This search varies the biaxial strain in the (001) plane for NaVS2 (C2/m). The target is a volume per atom of 17.6 Å³, give or take 0.1 Å³. The calculations use PBEsol in VASP 6.6.1. We can run at 0, +1.5, +3 and +4.5 %. No other settings are possible.

The first run, at +4.5 %, gives 17.9 Å³. The current value is too high. The next setting follows from physics, because stretching a crystal usually gives it more volume. We choose +3 %. It yields 17.6 Å³. This falls within the tolerance of the target value, 17.6 Å³. The search ends after two runs.